Which of 9 crystals that contain silicon has a mean nearest-neighbour distance of 2.0109 Å, within 0.0300 Å? The mean nearest-neighbour distance is calculated one candidate at a time with PBEsol in Quantum ESPRESSO.

The candidates and their known mean atomic mass are listed here.

| candidate | structure | mean atomic mass (u) |
|---|---|---|
| TaSiC2 | P3m1 | 58.26 |
| ScZrCo4Si4 | Cmmm | 48.43 |
| Ni3PtSi8 | Pm-3m | 49.65 |
| SiCN2 | Pmn2_1 | 17.03 |
| Ti3Nb3Si4 | Amm2 | 53.47 |
| Si2GeC | Cm | 35.20 |
| TiSi3O8 | P2/m | 21.68 |
| SiGe5Sn2 | I-42m | 78.58 |
| Si2Sn | Imma | 58.29 |

The choice is guided by earlier results for crystals that contain silicon. In these, the mean nearest-neighbour distance is mostly larger where the mean atomic mass is higher. First candidate: SiGe5Sn2. Result: 2.4863 Å. To bring the value down, a crystal with a lower mean atomic mass is chosen. This is Ti3Nb3Si4 (53.47 u), which gives 2.4972 Å. This goes against the rule of thumb: Ti3Nb3Si4 moved the value away from the target. So the mean atomic mass alone does not decide it. We continue. To bring the value down, a crystal with a lower mean atomic mass is chosen. This is TiSi3O8 (21.68 u), which gives 1.7991 Å. Linear estimate: a mean atomic mass of about 31.32 u. Nearest candidate left: Si2GeC, with 35.20 u. Result: 2.0226 Å. This crystal matches the target. No further candidates are needed.